### Search over biaxial strain in the (11-20) plane for a specified volume per atom of TiSiC2 (P3m1)

At what biaxial strain in the (11-20) plane does TiSiC2 (P3m1) have a volume per atom of 11.63 Å³, within 0.02 Å³? This is determined by calculation, using PBEsol in GPAW. Only the settings -0.8, 0, +0.8 and +1.6 % are available for calculation.

We began at −0.8 %, which gives 11.42 Å³. With the current result too low, the search moves to +0.8 %, because stretching a crystal usually gives it more volume. The new value is 11.64 Å³. That lies within tolerance, and no further runs are needed. For exactly 11.63 Å³, interpolation between the runs gives a setting of about +0.727 %.